Which of 16 crystals of space group P4mm has a maximum zone-centre phonon frequency without LO shift of 473.5 cm⁻¹, within 20.0 cm⁻¹? The maximum zone-centre phonon frequency without LO shift is calculated with MACE-MPA-0 in MACE, one candidate at a time. Known values of the mean nearest-neighbour distance, from earlier calculations:

| candidate | mean nearest-neighbour distance (Å) |
|---|---|
| CoPtRu2Si8 | 2.4012 |
| ZrRuPb2O6 | 2.1369 |
| Ta3W3N4 | 2.1759 |
| LiLaAg4Ge4 | 2.7204 |
| Al3NiPtRu | 2.5630 |
| TiAlNiAg | 2.5973 |
| VBiO3 | 2.0550 |
| Mg2Pb3As3 | 2.9898 |
| NaTi2AsC | 2.2835 |
| TiTaCo9W | 2.5363 |
| Cd2Co3Ni3C2 | 2.0724 |
| LiLaCu4Ge4 | 2.5735 |
| Ba2ZrTiO6 | 2.2008 |
| LiLaAu4Ge4 | 2.6913 |
| Hf2Ge2TeO | 2.6189 |
| FeCo2Ni4Pt | 2.5134 |

Earlier results for crystals of space group P4mm show that those with a larger mean nearest-neighbour distance mostly have a lower maximum zone-centre phonon frequency without LO shift. This guides the choice of candidate.

For Hf2Ge2TeO, the first candidate, the maximum zone-centre phonon frequency without LO shift comes out as 348.1 cm⁻¹. Below the target. CoPtRu2Si8 has a smaller mean nearest-neighbour distance, 2.4012 Å, and gives 358.2 cm⁻¹. Too low. Next comes Ba2ZrTiO6, with a smaller mean nearest-neighbour distance of 2.2008 Å. Result: 717.8 cm⁻¹. The last two results, joined by a straight line, reach the target at a mean nearest-neighbour distance of about 2.3369 Å. Of those left, NaTi2AsC (2.2835 Å) is closest. It gives 473.6 cm⁻¹. This is the crystal that was looked for, so the search ends.